A target defect formation energy among point defects in crystals that contain nitrogen

We want a crystal among 11 point defects in crystals that contain nitrogen whose defect formation energy is 3.31 eV to within 0.40 eV. Each candidate is calculated separately with PBE in the unnamed code.

The table lists the outward shift of the neighbours of each candidate, taken from earlier calculations.

```
candidate	crystal structure	defect	mean outward shift of neighbours (Å)
HfWCN	P3m1	C vacancy, cell of 35 atoms	0.03
Al2Ga3In3N8	Cm	Ga vacancy (site 2 of 3), cell of 31 atoms	0.25
Ta2NbCN2	Pm	Nb vacancy, cell of 35 atoms	0.08
TaNbCN	Pmm2	Ta vacancy (next to 4 C and 2 N), cell of 31 atoms	0.15
TaW2MoN4	P3m1	W-on-Mo antisite, cell of 32 atoms	-0.02
Si3N4	I-43d	N vacancy, cell of 27 atoms	-0.05
Zr2Hf3N5	R-3m	N vacancy (next to 6 Zr), cell of 29 atoms	0.06
Si5GeN8	I-4	Si vacancy (site 1 of 2), cell of 27 atoms	0.12
W3Mo5N8	Cm	N vacancy (site 3 of 6), cell of 31 atoms	0.03
YSc5In2N8	R3m	Sc-on-In antisite (site 2 of 2), cell of 48 atoms	-0.06
LaSc3N4	Cmmm	Sc vacancy (site 2 of 2), cell of 31 atoms	0.18
```

Earlier calculations on point defects in crystals that contain nitrogen show outward shifts of the neighbours and defect formation energies rising mostly together: a larger outward shift of the neighbours tends to come with a higher defect formation energy. The search relies on this. The first candidate is the C vacancy in HfWCN, with a defect formation energy of 2.29 eV. Since the value falls short of the target, we pick the N vacancy in Zr2Hf3N5, with a larger outward shift of the neighbours of 0.06 Å. Its result is 3.03 eV. That matches the target of 3.31 eV, and the search among the crystals stops here.